The question is which of 15 films with (100) faces has a minimum direct gap of 1.645 eV, within 0.100 eV. I answer it by calculating the candidates one after another with PBEsol in VASP.

The table below gives the mean nearest-neighbour distance of each candidate, as known from earlier calculations.

| candidate | crystal structure | film | mean nearest-neighbour distance (Å) |
|---|---|---|---|
| Mg3ZnSn2O6(100) | – | 13 Å, Sn at the surface | 2.0870 |
| NaNO2(100) | Imm2 | 3.5 Å | 1.5223 |
| Cd5TeSe2S2(100) | Imm2 | 6.4 Å | 2.5460 |
| ZrHfO4(100) | P2_1 | 15.1 Å | 2.0586 |
| Mg4ZnO5(100) | C2/m | 12.9 Å | 2.0000 |
| Ga2InAs2P(100) | Imm2 | 4.0 Å | 2.3846 |
| In5BiSb4(100) | Imm2 | 4.7 Å | 2.7972 |
| LaNbSi2O8(100) | I-4m2 | 6.9 Å | 1.7315 |
| SnPb3Te2Se2(100) | C2/m | 21.6 Å | 3.0008 |
| AlIn4As5(100) | I-4m2 | 8.5 Å | 2.5710 |
| GaIn2Sb3(100) | I-4m2 | 4.5 Å | 2.7098 |
| Mg2SeS(100) | Pmmn | 9.4 Å | 2.5361 |
| GeSnO4(100) | Cmmm | 12.9 Å | 1.9097 |
| Al2GaP3(100) | I-4m2 | 7.7 Å | 2.3335 |
| MgAs2O6(100) | P4_2/mnm | 4.5 Å | 1.7792 |

To choose the next candidate, I relied on earlier results for films with (100) faces: in these, a larger mean nearest-neighbour distance mostly comes with a smaller minimum direct gap. Starting with Ga2InAs2P(100), I get 1.413 eV for the minimum direct gap. The value is too low. So the next pick is Al2GaP3(100), whose mean nearest-neighbour distance is smaller, at 2.3335 Å. It gives 1.696 eV. This crystal is the one that matches the target of 1.645 eV, so the search is complete.